## A search among crystals that contain selenium for a given effective hole mass

The goal is an effective hole mass of 0.266 mₑ, within 0.020 mₑ. We test 14 crystals that contain selenium one by one, using GLLB-SC in GPAW. Before these calculations, all structures had been relaxed with PBE. Known values of minimum direct gap from earlier calculations:

\begin{tabular}{lr}
\hline
candidate & minimum direct gap (eV) \\
\hline
Mg3Hg3Se5S (Cm) & 1.062 \\
Zn2Cd2SeS3 (P3m1) & 2.147 \\
Mg6ZnSnSe8 (C2/m) & 1.975 \\
GePSe3 (P2\_1/c) & 2.616 \\
Zn3Be3Se2S4 (Cm) & 4.479 \\
Ga2Se3 (Cc) & 2.006 \\
Ge2SeS (Pmm2) & 0.328 \\
Mg3Zn3TeSe3S2 (P31m) & 2.864 \\
Zn3Te2Se (P6\_3mc) & 1.069 \\
BeCd2TeSe2 (P3m1) & 1.764 \\
BaTiH2Se2 (Pmm2) & 1.174 \\
Zn2SeS (P-4m2) & 2.628 \\
Ag6BiSbSe6 (R3) & 1.954 \\
Cd6Te3Se2S (Cm) & 0.905 \\
\hline
\end{tabular}

Among crystals that contain selenium, those with a larger minimum direct gap mostly have a larger effective hole mass, according to earlier results. The search uses this trend.

A first calculation, for Cd6Te3Se2S, gives 0.239 mₑ. Since the value is too low, we try Mg3Hg3Se5S. Its minimum direct gap of 1.062 eV is larger. The result is 0.260 mₑ. The result is close enough to 0.266 mₑ, so this is the crystal looked for.